Among 11 crystals with the fluorite structure, the crystal with a lattice parameter a of 6.802 Å, within 0.080 Å, was searched for by calculating candidates individually with PET-MAD-S 1.6 in UPET 0.3.1.

Below, the candidates are listed together with their previously known mean atomic mass.

| candidate | mean atomic mass (u) |
|---|---|
| SrCl2 | 52.84 |
| TiH2 | 16.63 |
| NiSi2 | 38.29 |
| SbO2 | 51.25 |
| HfH2 | 60.17 |
| ZrH2 | 31.08 |
| TaAl2 | 78.30 |
| ZrSe2 | 83.06 |
| SrF2 | 41.87 |
| AuSb2 | 146.83 |
| SrH2 | 29.88 |

In previous work on crystals with the fluorite structure, crystals with a higher mean atomic mass were found for the most part to have a larger lattice parameter a. This observation informed the order in which candidates were examined.

We began with HfH2, for which the lattice parameter a was calculated to be 4.706 Å.

With the result below the target, the search moved to AuSb2, whose mean atomic mass is higher at 146.83 u, and obtained 6.825 Å.

This crystal thus satisfies the target of 6.802 Å and concludes the search.